At which biaxial strain in the (0001) plane does the density of Mg2Zn2SeS3 (P3m1) reach 3.394 g/cm³, within 0.006 g/cm³? This section answers the question with PBEsol calculations in Quantum ESPRESSO. Calculations are available only at -1.6, -0.8, 0, +0.8 and +1.6 %.

The initial run is made at 0 % and gives 3.405 g/cm³. It is known that stretching a crystal usually lowers its density. Given a result that is too high, the search continued with +1.6 %, which gave 3.343 g/cm³. Because the target lies between the values at 0 % and +1.6 %, the search continues at +0.8 %, where the result is 3.374 g/cm³. The search ends without a suitable setting. The target 3.394 g/cm³ lies between the results for the neighbouring settings 0 % and +0.8 %, but neither falls within the tolerance. The closest is 0 %, with 3.405 g/cm³, and a straight line between the two results reaches the target at about +0.28 %.